## Adjusting biaxial strain in the (0001) plane to reach a given density in HfNb4C2N3 (R3m)

This search finds the biaxial strain in the (0001) plane for which HfNb4C2N3 (R3m) reaches a density of 9.309 g/cm³, with a tolerance of 0.020 g/cm³. Runs use PBEsol in VASP 6.6.1. Calculations can be set up at -1.6, -0.8, 0, +0.8 and +1.6 % and at no other settings.

At 0 %, the result is 9.379 g/cm³.

The current value is too high, and stretching a crystal usually lowers its density. The search therefore moves to +0.8 %. The result there is 9.297 g/cm³.

With this result inside the tolerance, the search ends. It took two runs.